The task is to find which of 14 crystals of space group Cmmm has a formation energy of -2.90 eV/atom, to within 0.10 eV/atom. We work through the candidates one by one. The calculations use PBEsol in Quantum ESPRESSO 7.5.

The table below lists the mean nearest-neighbour distance of each candidate. These values come from earlier calculations.

```
candidate    mean nearest-neighbour distance (Å)
CoNi3                                       2.44
ZrHf2GeO8                                   1.98
Ba2SrTi3O9                                  2.13
Ni3Pt                                       2.54
LaNi2Pd3                                    2.61
Al4Ni3Cu                                    2.49
SiGeO4                                      1.81
Al6CuPt3Rh2                                 2.61
GaInN2                                      2.16
Fe2CoCu                                     2.49
Ti3TaW4                                     2.71
HfTi2Pb3O9                                  2.09
Ti5V3Si8                                    2.53
WSi                                         2.54
```

Among crystals of space group Cmmm, a larger mean nearest-neighbour distance mostly goes with a higher formation energy. This is known from earlier results. It guided my choice.

First we calculate Ni3Pt. It gives -0.03 eV/atom. The value is too high, so the next crystal needs a smaller mean nearest-neighbour distance. We try ZrHf2GeO8 (1.98 Å) and get -3.05 eV/atom. A linear estimate from the last two results gives a mean nearest-neighbour distance of about 2.01 Å. HfTi2Pb3O9 is the closest of the remaining candidates, with 2.09 Å. It gives -2.44 eV/atom. After three runs, the search did not find the wanted crystal. Its mean nearest-neighbour distance should lie between 1.98 Å and 2.09 Å, given the search rule and the results so far. We have no untried candidate with a mean nearest-neighbour distance in that range. Of the crystals we tried, ZrHf2GeO8 came closest, with -3.05 eV/atom.